## Search among crystals that contain beryllium for a crystal with a set elastic constant C12

It is to be found which of 11 crystals that contain beryllium reaches an elastic constant C12 of 35 GPa to within 4 GPa. For this, PBE calculations in the unnamed plane-wave code are run on one candidate at a time. For each candidate, the formation energy has been determined in earlier calculations. These values are collected in the table below.

| candidate | structure | formation energy (eV/atom) |
|---|---|---|
| Be3HgSeS3 | P3m1 | -0.6640 |
| BeSnP2 | I-42d | -0.2441 |
| Be2CdHgS4 | P3m1 | -0.5771 |
| ZrHfBe10 | P6/mmm | -0.2367 |
| Be3HgO4 | I-42m | -1.8384 |
| ZnBe3Se4 | P-43m | -0.7482 |
| ZnBeTeSe | P3m1 | -0.5476 |
| MgBe3O4 | I-42m | -2.6067 |
| Be12Co | I4/mmm | -0.0394 |
| ZnBe3Se3S | R3m | -0.7956 |
| BaBe3O4 | P-62c | -2.7100 |

Earlier results for crystals that contain beryllium show that those with a higher formation energy mostly have a lower elastic constant C12. This trend is used to guide the choice of candidates.

A first calculation was made for Be3HgSeS3, giving 43 GPa. The last result lies above the target, which points to a crystal with a higher formation energy. ZnBeTeSe, at -0.5476 eV/atom, produces 36 GPa. This is the crystal that was looked for, and no further candidates are examined. In total, two runs were required.